Finding the biaxial strain in the (100) plane that gives ZrGePb2O6 (Amm2) a target mean nearest-neighbour distance

This search asks at which biaxial strain in the (100) plane the mean nearest-neighbour distance of ZrGePb2O6 (Amm2) reaches 1.9915 Å, within 0.0007 Å. PBEsol calculations in VASP answer it. A run is possible at -3.6, -2.4, -1.2 and 0 %, and at no setting in between or beyond.

A first run at 0 % returns 1.9877 Å. The search opens at the extreme setting, and the result falls short of the target. Settings on one side are all that is left, and the next run, at -1.2 %, yields 1.9915 Å. At -1.2 %, with 1.9915 Å, the search reaches its target of 1.9915 Å. It takes two runs.